This search looked for the biaxial strain in the (0001) plane at which VC (WC type) had an in-plane stress of -10.194 GPa, within 1.000 GPa. All runs used MACE-MPA-0 in MACE. Runs were limited to -2, -1, +1 and +2 %, and the answer was sought among these settings only.

At -1 %, the first calculation gave -5.165 GPa.
Because more stretching needs more tensile stress, a value that was too high pointed towards -2 %. The run at -2 % gave -10.815 GPa.
That result was close enough to -10.194 GPa, so the search stopped after two runs.